## Screening of crystals that contain aluminium by Grüneisen parameter

Sought: a crystal among 8 crystals that contain aluminium whose Grüneisen parameter is 1.51, within 0.05. The Grüneisen parameter is obtained with PBEsol in VASP 6.6.1, for one candidate at a time.

Values of the shear modulus from earlier calculations are given below for all candidates.

| candidate | structure | shear modulus (GPa) |
|---|---|---|
| Al2RhIr | P4/mmm | 105.10 |
| Al2S3 | Cc | 23.95 |
| AlBP2 | P3m1 | 71.52 |
| Al2GaPN2 | Cm | 79.52 |
| GaAl3As4 | P-4m2 | 40.27 |
| AlNi | C2/m | 77.77 |
| AlGaIn2N4 | P-42m | 75.95 |
| AlGa2N3 | P3m1 | 110.15 |

Among crystals that contain aluminium, a higher shear modulus has mostly been found together with a larger Grüneisen parameter in earlier results, and the selection was guided accordingly.

The calculation for the first candidate, Al2S3, yields 0.49. The last value lies below the target. Moving to a higher shear modulus, AlNi (77.77 GPa) is calculated, and 1.74 is obtained. A straight line through the last two results puts the target at a shear modulus of about 67.87 GPa. Of the remaining candidates, AlBP2 comes closest with 71.52 GPa, and it gives 0.52. The straight line through the two latest results indicates a shear modulus of about 76.59 GPa. Among those left, AlGaIn2N4, at 75.95 GPa, is nearest. It yields 0.77. Outcome of the search: no match found. The interval from 75.95 GPa to 77.77 GPa in shear modulus was pointed to by the data and by the selection rule, and no untried candidate is located there. The closest value, 1.74, belongs to AlNi.